## Finding the strain along [001] under uniaxial stress at which TiSn3Se4S4 (C2/m) reaches a target volume per atom

Target: a volume per atom of 25.383 Å³ for TiSn3Se4S4 (C2/m), with a tolerance of 0.030 Å³. We vary the strain along [001] under uniaxial stress and calculate each case with PET-OMat-S in UPET 0.3.1. Any run has to use one of -2.4, -1.2, 0, +1.2 and +2.4 %. Settings in between are not available.

The first run, at +2.4 %, gives 25.474 Å³. The current value is too high, and stretching a crystal usually gives it more volume. So the next run uses 0 %. The result is 25.178 Å³.

A straight line through the last two runs reaches the target at about +1.7 %. The nearest available setting is +1.2 %, and it gives 25.321 Å³. +1.2 % and +2.4 % are neighbouring settings, and the target of 25.383 Å³ lies between their results. Neither result is within the tolerance, though. The closer one is +1.2 %, at 25.321 Å³. A straight line between the two results reaches 25.383 Å³ at about +1.7 %.